## Tuning the work function of Al (fcc) by thickness of a film with (001) faces

Using Quantum ESPRESSO with PBEsol, we search for the thickness of a film with (001) faces giving Al (fcc) a work function of 4.26 eV, within 0.01 eV. Only the settings 6, 10, 14.1 and 18.1 Å are available for runs.

Starting at 6 Å, the calculation yields 4.40 eV.

Starting from an extreme setting left just one direction open once the first value proved too high. Next in line is 14.1 Å, which yields 4.26 eV. This lies within the tolerance of the target, so the search ends after two runs.